The task: among 12 crystals of three elements, find one with a bulk modulus of 110 GPa, within 5 GPa. Each candidate is calculated in turn with HSE06 in the unnamed code. Below is the volume per atom of each candidate, taken from earlier calculations.

```json
[
  {"candidate": "LiTaO3", "structure": "cubic perovskite", "volume per atom (Å³)": 12.075},
  {"candidate": "BaTiO3", "structure": "cubic perovskite", "volume per atom (Å³)": 12.579},
  {"candidate": "SrGeO3", "structure": "cubic perovskite", "volume per atom (Å³)": 10.945},
  {"candidate": "KTaO3", "structure": "cubic perovskite", "volume per atom (Å³)": 12.668},
  {"candidate": "Al4Sb3As", "structure": "Pm-3m", "volume per atom (Å³)": 22.048},
  {"candidate": "BaSiO3", "structure": "cubic perovskite", "volume per atom (Å³)": 10.755},
  {"candidate": "NaTaO3", "structure": "cubic perovskite", "volume per atom (Å³)": 12.234},
  {"candidate": "Lu4Se3S", "structure": "Pm-3m", "volume per atom (Å³)": 21.531},
  {"candidate": "CaGeO3", "structure": "cubic perovskite", "volume per atom (Å³)": 10.386},
  {"candidate": "Si3Sn3N8", "structure": "Imm2", "volume per atom (Å³)": 10.578},
  {"candidate": "TaAgO3", "structure": "cubic perovskite", "volume per atom (Å³)": 12.394},
  {"candidate": "BaTiO3", "structure": "R3m", "volume per atom (Å³)": 12.936}
]
```

A rule from earlier results applies to crystals of three elements. Those with a larger volume per atom mostly have a lower bulk modulus. So the volume per atom guides the choice. First up: LiTaO3, with a bulk modulus of 219 GPa. That is too high. So a crystal with a larger volume per atom comes next: Lu4Se3S, whose volume per atom is 21.531 Å³. It gives 95 GPa. Below target, so the search turns to a smaller volume per atom. KTaO3 has 12.668 Å³ and gives 212 GPa. Above target, so the search turns to a larger volume per atom. BaTiO3 (R3m) has 12.936 Å³ and gives 108 GPa. This is within the tolerance. It is the crystal we were looking for.